### Finding the biaxial strain in the (001) plane that gives TiGa (P4/mmm) a target volume per atom

Target: a volume per atom of 15.95 Å³ ± 0.02 Å³ for TiGa (P4/mmm). The setting varied is biaxial strain in the (001) plane, and each run is a SevenNet-0 calculation in SevenNet 0.13.0. The available settings are limited to 0, +0.8, +1.6 and +2.4 %.

Starting at 0 %, the value obtained is 15.71 Å³. The value so far is too low. Since stretching a crystal usually gives it more volume, the next run used +0.8 %, which gave 15.82 Å³.

Drawing a straight line through the last two results puts the target near +1.75 %. At +1.6 %, the nearest setting available, the value is 15.94 Å³. This meets the target within the tolerance, and the search finished after three runs.

The following table sets out each of these runs in turn, from first to last.

| strain (%) | volume per atom (Å³) |
|---|---|
| 0 | 15.71 |
| 0.8 | 15.82 |
| 1.6 | 15.94 |